### Finding the strain along [1-100] under uniaxial stress at which As (R-3m) reaches the wanted uniaxial stress

We look for the strain along [1-100] under uniaxial stress at which As (R-3m) has a uniaxial stress of -1.70 GPa, within 0.30 GPa. All runs use PBE+D3(BJ) in VASP. Only the settings -2.4, -1.2, +1.2 and +2.4 % are available for runs.

The first result, at +1.2 %, is 1.38 GPa.
The value so far is too high. Since more stretching needs more tensile stress, the next run used -2.4 %, which gave -2.64 GPa.
A linear estimate from the last two runs puts the target near -1.6 %. We run at -1.2 %, the closest available setting, and get -1.17 GPa.
Outcome: no suitable setting. The results for the neighbours -2.4 % and -1.2 % enclose -1.70 GPa, both outside the tolerance. -1.2 % is closest, giving -1.17 GPa. The line through both results meets the target at roughly -1.6 %.